Out of 14 crystals that contain indium, one with an elastic constant C13 of 13.6 GPa is wanted, within 3.0 GPa. The elastic constant C13 of each candidate is calculated separately, with PET-MAD-S 1.6 in UPET 0.3.1. Earlier calculations give the volume per atom of each candidate, as listed below.

```
candidate,structure,volume per atom (Å³)
AlGa4InSb6,P3m1,30.00
Ga2In2SbP3,R3m,24.93
KInBr2,P-3m1,36.30
Cs2LiInI6,P4/mmm,42.68
MgGaIn,I-4m2,24.07
NaInCl4,R-3m,24.02
InCu2Au2Sn,I4mm,17.95
GaIn4As5,R3m,27.32
Al2GaIn2N5,R3m,12.62
In5AsN4,R3m,17.61
InHgPt,P3m1,22.25
In5SbAsP3,R3m,27.92
Na2InBr2Cl,P3m1,28.05
InAu2Sb,P-6m2,22.65
```

In earlier results for crystals that contain indium, the volume per atom and the elastic constant C13 mostly move in opposite directions, so that a larger volume per atom tends to mean a lower elastic constant C13. The candidates are picked with this in mind.

1. Starting with NaInCl4, the calculated elastic constant C13 is 26.4 GPa.
2. The result is above the target. We therefore move to a crystal with a larger volume per atom, namely GaIn4As5 (27.32 Å³), which gives 32.1 GPa.
3. Against expectation, GaIn4As5 lies further from the target. The volume per atom alone does not decide the outcome, so the search goes on. Since the value is too high, the next choice is AlGa4InSb6, with a larger volume per atom of 30.00 Å³. The result is 21.8 GPa.
4. Since the value is too high, the next choice is KInBr2, with a larger volume per atom of 36.30 Å³. The result is 13.3 GPa.

That value is close enough to 13.6 GPa, so this crystal is the one sought, found after four runs.